The task is to find which of 14 crystals that contain sulfur has a band gap of 3.07 eV, to within 0.10 eV. We work through the candidates one by one. The calculations use mBJ in VASP. The relaxation of the structures was done beforehand, with PBEsol. The mean atomic mass of each candidate is already known. It is listed below.

```
candidate          mean atomic mass (u)
Y3AlCdS7 (P6_3)                    52.5
HgS (zinc blende)                 116.3
MgAg2GeS4 (I-4)                    55.1
MgCdHgS3 (P3m1)                    72.2
Mg2SiS4 (spinel)                   29.3
Pb5Te2Se2S (Imm2)                 148.1
KLiS2 (P6_3/mmc)                   27.5
NaTaS3 (R3c)                       60.0
InAgSeS (Cc)                       83.4
Zn5TeSe3S (Imm2)                   72.3
Na8Se3S (Pm-3m)                    37.7
Ge6TeSe3S2 (P1)                    72.0
Mg4TeSe2S (P2/m)                   51.9
TiPbSO2 (P4/mmm)                   63.8
```

I used a trend from earlier results for crystals that contain sulfur. In these, a higher mean atomic mass mostly comes with a smaller band gap.

For Zn5TeSe3S, the first candidate, we get 2.42 eV. This is too low. So we pick a crystal with a lower mean atomic mass: Y3AlCdS7, with 52.5 u. It gives 3.06 eV. It meets the target within the tolerance. The search needed two runs to find this crystal.